I searched for the share of N replaced by P that gives AlGa2N3 (I-4m2) a mean nearest-neighbour distance of 2.260 Å, accepting a deviation of 0.030 Å. All runs used r2SCAN with the unnamed code. It should be said that the calculations are restricted to 0, 16.7, 50, 83.3 and 100 %.

At 100 %, the calculation gives 2.364 Å. Since the starting point was an extreme setting and the result was too high, the search can only move in one direction. The next candidate is 83.3 %, and it yields 2.196 Å. Between 83.3 % and 100 %, two adjacent settings, the result passes the target of 2.260 Å, but neither lies within the tolerance. The search therefore concludes without a match. The nearest result is that of 83.3 %, at 2.196 Å, and a straight line between the two results suggests the target would be reached at approximately 90 %.